### Screening crystals that contain copper by longitudinal speed of sound

To find a crystal with a longitudinal speed of sound of 6.00 km/s, within 0.09 km/s, among 12 crystals that contain copper, we calculate the longitudinal speed of sound of the candidates one by one, with SevenNet-l3i5 in SevenNet.

The following table lists the mean nearest-neighbour distance for each candidate, taken from earlier calculations.

| candidate | structure | mean nearest-neighbour distance (Å) |
|---|---|---|
| BaCoCuAs2 | I-4m2 | 2.60 |
| Al2Cu2Rh | R3m | 2.56 |
| ScHfTiCuO6 | R3 | 1.99 |
| CdCuO2 | P4/mmm | 2.07 |
| Ba2CuO2F | R-3m | 2.27 |
| Cu3Pt | Cu3Au type | 2.63 |
| Cu8Sb3As | P4mm | 2.58 |
| CuIr | NiAs type | 2.67 |
| CoCu3Ag | Imm2 | 2.51 |
| LiAl4Cu3O8 | C2 | 1.82 |
| CuAgSi4P6 | Cm | 2.26 |
| CoNiCuIr | P3m1 | 2.48 |

We are guided by earlier results for crystals that contain copper, in which those with a larger mean nearest-neighbour distance mostly show a lower longitudinal speed of sound.

1. Our first choice is CoCu3Ag. The result is 4.40 km/s.
2. The result falls short of the target. Next comes ScHfTiCuO6, with a smaller mean nearest-neighbour distance of 1.99 Å, and it gives 5.83 km/s.
3. That is too low, so we turn to a crystal with a smaller mean nearest-neighbour distance: LiAl4Cu3O8, whose mean nearest-neighbour distance is 1.82 Å. It gives 5.98 km/s.

The search is complete after three runs, since this crystal meets the requirement.